Tuning the density of Mg3ZnO4 (P4/mmm) by pressure

The aim was to find the pressure at which Mg3ZnO4 (P4/mmm) has a density of 4.68 g/cm³, to within 0.01 g/cm³, using PBEsol calculations in GPAW. Calculations are available only at 0, 2.5, 5 and 10 GPa, so the answer is limited to these settings.

At 0 GPa, the starting point, the result is 4.43 g/cm³. So far the result is too low. Because pressure raises the density, the search continued with 2.5 GPa and obtained 4.50 g/cm³. The last two runs, joined by a straight line, suggest roughly 8.9 GPa, and the nearest setting we could use, 10 GPa, yields 4.68 g/cm³. That is close enough to the target, 4.68 g/cm³, and the search stops here after three runs.

For reference, the runs just described are summarised below in the order in which they were performed.

| pressure (GPa) | density (g/cm³) |
|---|---|
| 0 | 4.43 |
| 2.5 | 4.50 |
| 10 | 4.68 |